Setting the mean nearest-neighbour distance of Ta2Nb5VN8 (P3m1) by adjusting the pressure

We want the pressure at which Ta2Nb5VN8 (P3m1) has a mean nearest-neighbour distance of 1.946 Å, give or take 0.001 Å, and find it with PBE in the unnamed code. We can run calculations at 0, 3, 6, 9 and 12 GPa and at no other settings.

We start at 0 GPa, which gives 1.965 Å. The value so far is too high. Since pressure usually brings the atoms closer together, the next run moves to 6 GPa, which gives 1.952 Å. The linear estimate based on the last two results is about 8.8 GPa, so the next run is at 9 GPa, the nearest available setting. It gives 1.945 Å. That is within the tolerance, and the search is complete.